Calculations with PET-OMat-S in UPET 0.3.1 are run on one candidate at a time to find which of 10 crystals that contain selenium has an elastic constant C13 of 34 GPa, within 1 GPa. For each candidate, the volume per atom from earlier calculations is as follows.

| candidate | volume per atom (Å³) |
|---|---|
| GaCuSeS (P3m1) | 21.3 |
| GeSe2 (I-42d) | 30.0 |
| Pb6SeS5 (P-3m1) | 27.5 |
| Cd2BiAsSe6 (P31m) | 27.1 |
| Hg4TeSe2S (P4/mmm) | 25.3 |
| Sn4Te3Se (P4/mmm) | 31.7 |
| HfSe2 (I-42d) | 35.3 |
| ZnCd3Se3S (R3m) | 27.3 |
| Zn3Cd3SeS5 (P3m1) | 23.7 |
| Al2Se3 (R-3c) | 21.1 |

For crystals that contain selenium, earlier data link a larger volume per atom to a lower elastic constant C13 in most cases, and this steers the selection.

A first calculation, for Cd2BiAsSe6, gives 15 GPa. As the value is below the target, Al2Se3 is chosen next for its smaller volume per atom of 21.1 Å³. It yields 43 GPa. By a linear estimate, the target corresponds to a volume per atom of about 23.0 Å³. Of the remaining candidates, Zn3Cd3SeS5 is closest at 23.7 Å³. Its result is 37 GPa. A linear estimate from the last two results places the target near a volume per atom of 25.0 Å³. The closest remaining candidate is Hg4TeSe2S, at 25.3 Å³, which gives 34 GPa. That matches the target of 34 GPa within the tolerance, so this is the crystal looked for, found after four runs.